### AuPd (R-3m): finding the biaxial strain in the (0001) plane that gives the wanted strain normal to the plane

At what biaxial strain in the (0001) plane does the strain normal to the plane of AuPd (R-3m) come to -1.10 % within 0.10 %? I determined this with PBEsol calculations in GPAW 26.7.0. The available runs cover -1, -0.5, +0.5 and +1 % and nothing in between.

My first calculation is at -0.5 %. It gives 0.52 %. At this point the value was too high, and it is known that a crystal that is stretched in a plane usually gets thinner across it. Following that, I tried +1 %, which gave -1.05 %. That is within the tolerance, so I ended the search here after two runs.